### Determination of the biaxial strain in the (001) plane at which BaAg2SnS4 (I222) attains a specified mean nearest-neighbour distance

A value of the biaxial strain in the (001) plane is sought for which BaAg2SnS4 (I222) has a mean nearest-neighbour distance of 2.5248 Å, within 0.0004 Å. The mean nearest-neighbour distance is calculated with PBEsol using VASP 6.6.1. The available settings are restricted to -0.5, 0, +0.5 and +1 %.

The search is begun at 0 %, where 2.5206 Å is found.

A value that is too low has been obtained up to this point. Given that stretching a crystal usually moves its atoms apart, the next run is made at +0.5 %. The result is 2.5248 Å. The tolerance is met, and no further runs are needed. In all, two runs were made.